Using PBEsol in VASP, I looked for the share of Ga replaced by Al at which the density of Ga2HgSe2 (R-3m) equals 5.25 g/cm³ to within 0.05 g/cm³. Only the following settings could be computed: 0, 25, 50, 75 and 100 %.

My first run, at 50 %, gives 5.70 g/cm³. Too high, but a single run does not show which way the value moves. A second run at 75 % gives 5.40 g/cm³. That step went the right way but not far enough, so I went further, to 100 %. It gives 5.13 g/cm³. In the end no setting did the job. 75 % and 100 % are neighbours in the range, and the target of 5.25 g/cm³ lies between their results, but neither lands within the tolerance. The closer of the two is 100 %, with 5.13 g/cm³. A straight line between them would reach the target at about 89 %.